**Looking through crystals that contain aluminium for a given formation energy**

Among 12 crystals that contain aluminium, I searched for one with a formation energy of −0.5343 eV/atom, within 0.0600 eV/atom. The calculations used PBE in CP2K, one candidate per run.

Earlier calculations give the mean nearest-neighbour distance of each candidate. Here they are:

| candidate | structure | mean nearest-neighbour distance (Å) |
|---|---|---|
| AlIn3Sb2As2 | Fmm2 | 2.6430 |
| AlGaCu2O4 | P2/m | 1.9110 |
| Al2GaSb2As | I-4m2 | 2.6085 |
| Al8CoNiIr2 | C222 | 2.5186 |
| ScAlIn2O6 | P4/mmm | 2.0524 |
| Zr4AlIn | P-6m2 | 2.8973 |
| AlInCu2O4 | P-3m1 | 1.9321 |
| AlGa5Sb5P | Cm | 2.5975 |
| Y2AlAs3 | P-6m2 | 2.8376 |
| HfAl | Cmcm | 2.7583 |
| K2AlAgCl6 | Fm-3m | 2.6394 |
| AlGaNi2 | Heusler | 2.5191 |

Among crystals that contain aluminium, a larger mean nearest-neighbour distance mostly goes with a higher formation energy. That is what earlier results show. It guided my choice here.

ScAlIn2O6 came first. Its formation energy is −1.7530 eV/atom. Too low, so I picked HfAl, whose mean nearest-neighbour distance is larger at 2.7583 Å. Its result is −0.4182 eV/atom. A straight line through the last two results puts the target at a mean nearest-neighbour distance of about 2.6969 Å. AlIn3Sb2As2 comes nearest among those left, at 2.6430 Å. It gives −0.2037 eV/atom. With AlIn3Sb2As2, the rule of thumb failed. Other factors besides mean nearest-neighbour distance matter here. To bring the result down, Al8CoNiIr2 was tried, having a smaller mean nearest-neighbour distance of 2.5186 Å. It gives −0.4987 eV/atom. So this is the crystal that meets −0.5343 eV/atom.